Target: a lattice parameter c of 14.0247 Å within 0.0300 Å for ZnCuSn2O6 (R3). Variable: pressure. Calculations: PBE, VASP. The admissible settings are 0, 4, 8 and 16 GPa, and no others.

First result, at 0 GPa, is 14.2362 Å. The value is too high. Given that pressure usually shortens the lattice parameters, the appropriate next setting is 8 GPa. The run with 8 GPa gives 13.8723 Å. By a straight line through the last two points, the target lies at about 4.6 GPa. Next run at 4 GPa, the nearest possible setting, gives 14.0457 Å. This is close enough to the target, and the search ends here after three runs.